**Finding the biaxial strain in the (0001) plane that gives Hf3Se5S (R3) a chosen mean nearest-neighbour distance**

For Hf3Se5S (R3) I look for the biaxial strain in the (0001) plane at which the mean nearest-neighbour distance comes to 2.6228 Å, within 0.0008 Å, using optB88-vdW calculations in CP2K 2026.2. My calculations are limited to the following settings: -1, -0.5, 0, +0.5 and +1 %.

My first calculation is at 0 %. It gives 2.6247 Å. So far the result is too high, and I know that stretching a crystal usually moves its atoms apart. That points me to -1 %. It gives 2.6168 Å. With the target somewhere between the results at -1 % and 0 %, I choose -0.5 % next. There I get 2.6207 Å. The search stops here without success. The results for -0.5 % and 0 % enclose 2.6228 Å, but both fall outside the tolerance. Of the two, 0 % comes closest with 2.6247 Å. A linear estimate between them gives about -0.24 %.